Adjustment of the lattice parameter a of Ta3VO10 (Pm) by variation of pressure

The target is a lattice parameter a of 3.85 Å ± 0.01 Å for Ta3VO10 (Pm). The pressure is varied, and each setting is evaluated with PBEsol in the unnamed code. Calculations are available only at 0, 2.5, 5 and 10 GPa.

The search was started at 0 GPa, where a value of 3.88 Å was obtained.

It is known that pressure usually shortens the lattice parameters. Because the current value is too high, 2.5 GPa was chosen next, and it yielded 3.87 Å.

Since the target was approached but not reached, the setting was taken further to 10 GPa, where 3.82 Å was obtained.

Joining the last two results by a straight line puts the target at roughly 5.5 GPa. At 5 GPa, the nearest available setting, the result was 3.85 Å.

This is within the tolerance of the target, and the search was ended after four runs.